Which share of Si replaced by Ge gives NiSi (P2_13) the wanted lattice parameter a

For NiSi (P2_13), the share of Si replaced by Ge is changed until the lattice parameter a comes to 4.476 Å, within 0.003 Å. Method: MACE-MPA-0. Program: MACE. Runs are available only at 0, 6.25, 12.5 and 25 %.

At 12.5 %, the first run gives 4.504 Å. This is above the target. To find the direction, a second run is made at 25 %. It gives 4.535 Å. A linear estimate from the last two runs puts the target at about 1.2 %. The next run is at 0 %, the nearest setting. Result: 4.475 Å. This is within the tolerance. The search ends.